This search asks which biaxial strain in the (100) plane gives Al2Ga3InP6 (Cm) a minimum direct gap of 1.97 eV, to within 0.02 eV. Each step is an HSE06@PBE calculation in GPAW 26.7.0. The atomic positions and cell shapes are relaxed beforehand with PBE. We can compute the crystal only at 0, +0.8, +1.6 and +2.4 %.

At 0 %, the calculation returns 2.23 eV. The search starts at an extreme setting, and the value there is too high. That leaves only one direction to go. Setting +1.6 % comes next and yields 1.96 eV. That meets the target of 1.97 eV within the tolerance, so no further runs are needed.